# Finding the biaxial strain in the (001) plane that gives ZnHgPI (Pmm2) a chosen volume per atom

The question is which biaxial strain in the (001) plane brings the volume per atom of ZnHgPI (Pmm2) to 28.286 Å³, within 0.050 Å³. Calculations with PBEsol in VASP 6.6.1 answer it. The available settings are -2, -1, 0, +1 and +2 %. No others can be run.

The search starts at -2 %. The result is 27.529 Å³. So far the result is too low. Since stretching a crystal usually gives it more volume, the next setting is 0 %. It gave 28.061 Å³. The linear estimate from the last two runs is about +0.8 %. The closest setting on offer is +1 %. The result is 28.313 Å³. This is within the tolerance. The search ends.